To find which of 9 films that contain cadmium reaches an ionisation energy of 5.498 eV, to within 0.090 eV, the candidates go through PBEsol calculations in VASP one at a time.

Earlier calculations supply one number per candidate, the band gap:

```
candidate         crystal structure    film  band gap (eV)
Na2CdSnSe4(010)                C2/m   6.0 Å          0.677
Mg2ZnCdO4(11-20)               P3m1   5.0 Å          1.828
CdSiTeC(11-20)                  R3m   7.8 Å          0.742
Cd3Se2S(010)                 Cmc2_1  11.0 Å          1.232
MgCd2C3N6(010)                 C2/m  15.5 Å          2.310
MnCdTe2(11-20)                 P3m1   4.5 Å          0.784
HgCdTe2(100)                 Pmn2_1   9.2 Å          1.197
Cd2HgF6(100)                   Immm   5.8 Å          1.984
CdSeO4(100)                  Pmn2_1   9.9 Å          2.123
```

Among films that contain cadmium, a larger band gap has mostly gone with a higher ionisation energy in earlier results, and the search uses this to pick candidates. We begin with Na2CdSnSe4(010). Its ionisation energy comes out as 4.510 eV. The value falls short, which calls for a larger band gap. Next comes Cd3Se2S(010), with 1.232 eV, and it yields 5.768 eV. A straight line through the last two results puts the target at a band gap of about 1.113 eV. Of the crystals left, HgCdTe2(100) comes nearest, at 1.197 eV, and gives 5.236 eV. HgCdTe2(100) gave the closest result, 5.236 eV, but it does not settle the question. The runs so far and the rule guiding the search suggest that the crystal in question would have a band gap from 1.197 eV to 1.232 eV. No untried candidate falls within those bounds, so the search ends here without a hit.